We search 11 crystals that contain antimony for an effective electron mass of 0.16 mₑ within 0.01 mₑ, running r2SCAN+rVV10 in the unnamed plane-wave code on one candidate after another. Earlier calculations give the minimum direct gap of each candidate, as listed below.

```
candidate    structure  minimum direct gap (eV)
BiSbTe3            R3m                    0.486
AlGa2SbAs2          Pm                    0.657
BaSrCa2Sb2O       I4mm                    0.938
SnBiSbTe4         C2/m                    0.540
Sr2Sb2S3O2        C2/m                    1.408
La2BeSb2S        P-6m2                    0.677
In6SbAs2P3        P31m                    0.306
GeBiSbTe4         R-3m                    0.606
AlGaSbAs           R3m                    0.879
TaSbO5            Cmmm                    1.194
ScPbSbBr2        P-6m2                    1.067
```

Earlier results for crystals that contain antimony show that a larger minimum direct gap mostly goes with a larger effective electron mass. This guides the choice of the next candidate.

The search begins with La2BeSb2S. Its effective electron mass comes out at 0.54 mₑ.

That is too high, so the next candidate has a smaller minimum direct gap: BiSbTe3, at 0.486 eV. It gives 0.12 mₑ.

The straight line through the two latest results hits the target near a minimum direct gap of 0.504 eV. SnBiSbTe4, at 0.540 eV, is the nearest remaining choice and returns 0.16 mₑ.

This crystal meets the target of 0.16 mₑ, so the search ends after three runs.